### Finding the strain along [001] under uniaxial stress that gives WSnO5 (Pmn2_1) a chosen effective hole mass

The aim is to find the strain along [001] under uniaxial stress at which WSnO5 (Pmn2_1) has an effective hole mass of 2.304 mₑ, within 0.007 mₑ. The runs were made with PBE in VASP 6.6.1. The choice is limited to 0, +0.8, +1.6 and +2.4 %, since these are the only settings at which runs can be made.

A first run is made at 0 %. It gives 2.445 mₑ. The first run used a setting at one end of the available range, and its result was too high. Only settings on one side of it remain, so the next run uses +0.8 %, which gives 2.375 mₑ. Following a straight line through the last two runs, the target lies near +1.61 %. The next run uses +1.6 %, the nearest setting, and gives 2.305 mₑ. This meets the target of 2.304 mₑ within the tolerance, and no further runs are needed.